# Screening crystals that contain tantalum by minimum direct gap

We search 9 crystals that contain tantalum for a minimum direct gap of 2.05 eV, with a tolerance of 0.10 eV. Candidates are calculated one by one using PBE in Elk. The crystal structures were relaxed with PBEsol before these calculations.

The mean atomic mass of every candidate is already known and is listed below.

```
candidate	structure	mean atomic mass (u)
KTaO3	cubic perovskite	53.6
Sr2TaGaO6	Fm-3m	52.2
Ba2TaAlO6	Fm-3m	57.9
TaCu3Te4	P-43m	110.2
LaTaO4	I-4m2	64.0
TaNb3N4	Pmm2	64.5
TaNbN2	Imm2	75.5
YTaO4	I-4m2	55.6
TaAgO3	cubic perovskite	67.4
```

Earlier results for crystals that contain tantalum show that those with a higher mean atomic mass mostly have a smaller minimum direct gap. This guides the choice of the next candidate. For Ba2TaAlO6, the first candidate, the calculation gives 3.75 eV. We need a lower value and therefore a higher mean atomic mass. The next candidate, TaNbN2 (75.5 u), yields 0.67 eV. The last two results, joined by a straight line, point to a mean atomic mass near 67.6 u. Running TaAgO3, whose mean atomic mass of 67.4 u is the nearest among those left, gives 2.29 eV. The earlier results narrow the wanted mean atomic mass to the range from 67.4 u to 75.5 u. None of the candidates not yet computed lies inside it, so the search stops here. The result closest to 2.05 eV was that of TaAgO3, 2.29 eV.